# SiC (P6_3mc): reaching a set minimum direct gap by adjusting biaxial strain in the (0001) plane

The aim of this search is the biaxial strain in the (0001) plane that brings the minimum direct gap of SiC (P6_3mc) to 4.13 eV within 0.01 eV. All runs use HSE06@PBE in GPAW. The starting point was a set of structures relaxed earlier with PBEsol. For this question I am limited to the settings 0, +1.5, +3 and +4.5 %, and I cannot place runs between them.

My first calculation was at 0 %. The result is 4.19 eV. Since the first value, taken at one end of the available settings, was too high, the remaining candidates all lie on a single side. Next comes +3 %, and it gives 4.13 eV. Since this is within the tolerance, no further runs were needed.